Searching among crystals that contain oxygen for a given density

Which of 12 crystals that contain oxygen has a density of 8.986 g/cm³, within 0.300 g/cm³? The density is calculated with r2SCAN in VASP, one candidate at a time. The mean atomic mass of each candidate is already known and is listed below.

| candidate | structure | mean atomic mass (u) |
|---|---|---|
| BaZrO3 | cubic perovskite | 55.3 |
| MgO2 | R-3m | 18.8 |
| BaO | rock salt | 76.7 |
| Cd2O3 | P-3m1 | 54.6 |
| H5ClO2 | P2_1/c | 9.1 |
| SiO2 | I-43m | 20.0 |
| SnO2 | Pnnm | 50.2 |
| CuO2 | fluorite | 31.8 |
| TiO | zinc blende | 31.9 |
| TiPbO4 | I4_1/a | 53.2 |
| SiSn3O8 | Cmmm | 42.7 |
| PbO2 | rutile | 79.7 |

In earlier results for crystals that contain oxygen, the mean atomic mass and the density mostly rise together: a higher mean atomic mass comes with a higher density. The search uses this.

For the first candidate, TiO, the calculated density is 4.311 g/cm³.

To raise the value, a candidate with a higher mean atomic mass is taken: PbO2, at 79.7 u. The result is 9.344 g/cm³.

A straight line through the last two results puts the target at a mean atomic mass of about 76.3 u. Of the remaining candidates, BaO is nearest, with 76.7 u. It gives 5.856 g/cm³.

The search ends without a match. From the results so far and the rule guiding the search, the wanted crystal should have a mean atomic mass between 76.7 u and 79.7 u. None of the untried candidates falls in that interval. The closest result was that of PbO2, at 9.344 g/cm³.